The question is which of 9 crystals that contain nitrogen has a band gap of 1.476 eV, within 0.100 eV. I calculate the band gap with LDA in CP2K 2026.2, one candidate at a time.

The mean nearest-neighbour distance of each candidate is known from earlier calculations and appears in the table below.

| candidate | mean nearest-neighbour distance (Å) |
|---|---|
| ZrTi2N3 (Immm) | 2.1036 |
| Al3In2P4N (R3m) | 2.2639 |
| Ga2PN (P3m1) | 2.0547 |
| Al2Ga3N5 (R3m) | 1.9018 |
| YAl2Ga2InN6 (C2) | 1.9627 |
| ScIn3N4 (Pc) | 2.1091 |
| Sc2GaInN4 (Pmm2) | 2.1766 |
| Sc2InN3 (I4/mmm) | 2.1947 |
| AlBN2 (Pca2_1) | 1.6508 |

I let earlier results for crystals that contain nitrogen guide the choice. In those, the band gap is mostly smaller where the mean nearest-neighbour distance is larger.

ScIn3N4 goes first, at 0.944 eV.

The value is too low. Next is Ga2PN, with a smaller mean nearest-neighbour distance of 2.0547 Å, and it gives 0.000 eV.

The value for Ga2PN moves away from the target, which shows that the mean nearest-neighbour distance is not the whole story. Since the result lies below the target, I pick Al2Ga3N5, whose mean nearest-neighbour distance is smaller at 1.9018 Å. It gives 2.473 eV.

Going by a straight line through the last two results, the target lies near a mean nearest-neighbour distance of 1.9634 Å. The closest remaining candidate is YAl2Ga2InN6, at 1.9627 Å, which gives 1.574 eV.

This lies within the tolerance, so the search ends with this crystal after four runs.